# Tuning of GaAg3 (R-3m) toward a target density by means of the share of Ga replaced by Sn

The share of Ga replaced by Sn at which the density of GaAg3 (R-3m) reaches 10.03 g/cm³, within 0.01 g/cm³, is determined from calculations with PBEsol in the unnamed code. Runs can be carried out at 0, 33.3, 66.7 and 100 % and at no other settings.

Starting at 0 %, the calculation yields 9.96 g/cm³. A value that was too low was obtained at the extreme setting used first, so that only one side of the range was left to be searched. The calculation with 33.3 % gave 10.00 g/cm³. The last two runs define a straight line that meets the target near 58 %. The closest setting that can be used is 66.7 %, which gives 10.03 g/cm³. This result meets the target within the tolerance. The search was accordingly concluded, three runs having been made in all.

A complete list of the runs, arranged in the sequence in which they were carried out, is given in the table below.

| share replaced (%) | density (g/cm³) |
|---|---|
| 0 | 9.96 |
| 33.3 | 10.00 |
| 66.7 | 10.03 |